This section finds the pressure at which ZrPbSeO2 (P4/mmm) has a mean nearest-neighbour distance of 2.38 Å, within 0.01 Å. The runs use PET-OMat-S in UPET. Values can be obtained at 0, 3, 6 and 12 GPa, but not in between.

At 0 GPa, the first run gives 2.40 Å. So far the value is too high. It is known that pressure usually brings the atoms closer together. The search therefore moves to 3 GPa, which gives 2.38 Å. With this, the target is reached. Two runs were needed in total.